The aim is to find the biaxial strain in the (0001) plane at which Li6BiSb (R-3m) has a volume per atom of 17.86 Å³, to within 0.03 Å³. The runs use r2SCAN in VASP 6.6.1. Calculations can be done at -0.5, 0, +0.5 and +1 % and at no other setting.

The first run, at +1 %, gives 18.40 Å³.

So far the result is too high. We know that stretching a crystal usually gives it more volume. That points to +0.5 %, which gives 18.21 Å³.

A straight line through the last two runs reaches the target at about −0.42 %. The nearest available setting is −0.5 %, which gives 17.85 Å³.

Good enough. The search is finished.